I searched 13 crystals of three elements for one with a band gap of 5.1 eV, allowing 0.1 eV either way. The band gap of each candidate came from a separate PBE+D3(BJ) calculation in CP2K 2026.2.

Earlier calculations give the formation energy for every candidate, listed here:

| candidate | formation energy (eV/atom) |
|---|---|
| CdSnS3 (R3m) | -0.4304 |
| SnTeO4 (Cmmm) | -1.0856 |
| GaIn2P3 (P3m1) | -0.2697 |
| GeSbSe (Pnna) | -0.0957 |
| GaAuS2 (P-6m2) | -0.1804 |
| ZnSiN2 (Pna2_1) | -0.9143 |
| Zn2PBr (R3m) | -0.4466 |
| GaB4P5 (Cm) | -0.3494 |
| GeSn2C (P-4m2) | 0.6971 |
| Ge2N2O (Imm2) | -0.4546 |
| ZnCd2Se3 (I-4m2) | -0.5794 |
| NaBiS2 (R-3m) | -0.9035 |
| CaMg2Cl6 (C2/m) | -2.1332 |

For crystals of three elements, earlier results suggest a trend: the formation energy and the band gap tend to move in opposite directions, so those with a higher formation energy mostly have a smaller band gap. This guides which one to pick.

I started with Zn2PBr, which gives 0.0 eV. The value is too low. Going to a lower formation energy leads to CaMg2Cl6 at -2.1332 eV/atom, which gives 5.1 eV. This crystal is the answer, since its result is within the tolerance of the target.